# How the biaxial strain in the (010) plane sets the volume per atom of Ni3PdSi2Ge2 (Pm)

Here we want to know what biaxial strain in the (010) plane brings the volume per atom of Ni3PdSi2Ge2 (Pm) to 13.779 Å³, within a tolerance of 0.009 Å³. Each step is a calculation with PBE using the unnamed plane-wave code. For this question, the allowed settings are -1.5, -0.75, 0, +0.75 and +1.5 %. A run at any other setting is not possible.

As a first run, we take 0 %. This gives 13.705 Å³. So far the value is too low. Since stretching a crystal usually gives it more volume, the next setting should lie on the side this points to, so we try +1.5 %. It gives 13.783 Å³.

Since this lies within the tolerance, no further runs are needed. To hit 13.779 Å³ exactly, interpolation between the runs points to a setting of about +1.423 %.